## Screening crystals of space group P6_3/mmc for a target formation energy

The task was to identify which of 15 crystals of space group P6_3/mmc has a formation energy of -2.33 eV/atom within 0.07 eV/atom. The formation energy was computed successively for individual candidates with SevenNet-0 in SevenNet. For each candidate, the mean nearest-neighbour distance is already available from earlier calculations and is given in the table below.

| candidate | mean nearest-neighbour distance (Å) |
|---|---|
| Ca3BPO3 | 1.9691 |
| AuPbO2 | 2.1183 |
| Zn4GaInO7 | 2.0002 |
| InAuO2 | 2.1153 |
| ScZn4InO7 | 2.0136 |
| Ni2AuSn3 | 2.5980 |
| Pt2Si3 | 2.4819 |
| Zn2In2O5 | 2.0418 |
| Ni3Sn | 2.5632 |
| ScN | 2.1496 |
| Rh3Ru | 2.6945 |
| YInCd2O5 | 2.2017 |
| MoN | 2.1813 |
| Ag2AuSn3 | 2.8777 |
| Sc3Al | 3.0813 |

The choice of candidates was guided by earlier results for crystals of space group P6_3/mmc, in which a larger mean nearest-neighbour distance mostly goes with a higher formation energy.

The search started with Zn4GaInO7, whose formation energy comes out as -1.58 eV/atom. Since the result is too high, Ca3BPO3, whose mean nearest-neighbour distance is smaller at 1.9691 Å, was calculated next, giving -2.36 eV/atom. With the tolerance met, this crystal is identified as the one sought.